Searching films with (11-20) faces for a given electron affinity

Here's the question. We have 11 films with (11-20) faces. Which one has an electron affinity of 3.399 eV, within 0.060 eV? We calculate the electron affinity with PBE0 in the unnamed code, one candidate at a time. Before these runs, the structures had already been relaxed, using PBEsol.

Here is what earlier calculations give for the band gap of each candidate.

| candidate | crystal structure | film | band gap (eV) |
|---|---|---|---|
| Pb5Te2Se2S(11-20) | R3m | 8.8 Å | 2.1 |
| Al2TeC(11-20) | R3m | 10.8 Å | 1.9 |
| ScZnInO4(11-20) | R3m | 8.5 Å | 4.2 |
| AlIn4Sb2P3(11-20) | R3m | 8.6 Å | 2.3 |
| MgGaInO4(11-20) | R3m | 5.0 Å | 3.9 |
| AlBiO3(11-20) | R3c | 10.7 Å | 4.0 |
| YScInN3(11-20) | P3m1 | 10.0 Å | 2.6 |
| GaIn3N4(11-20) | R3m | 8.6 Å | 2.0 |
| ZnS(11-20) | P6_3mc | 7.6 Å | 4.6 |
| Sc2AlInN4(11-20) | R-3m | 6.3 Å | 2.4 |
| LaAlO3(11-20) | R-3c | 8.0 Å | 6.1 |

Here is a useful trend. Among films with (11-20) faces, when the band gap is larger, the electron affinity is mostly smaller. Earlier results show this. We follow it.

The first run is AlBiO3(11-20), and it gives 2.936 eV. The value is too low, so we move to a smaller band gap. We take YScInN3(11-20) (2.6 eV) and get 1.904 eV. With YScInN3(11-20) we drifted away from the target. So there's more to it than the band gap. Let's continue. Since the value lies below the target, the search moves to a smaller band gap and takes GaIn3N4(11-20) (2.0 eV), which yields 4.125 eV. From the last two points, a straight line gives a band gap of roughly 2.2 eV. AlIn4Sb2P3(11-20) is closest among the rest, at 2.3 eV. We get 3.413 eV. That is close enough to 3.399 eV. We are done after four runs.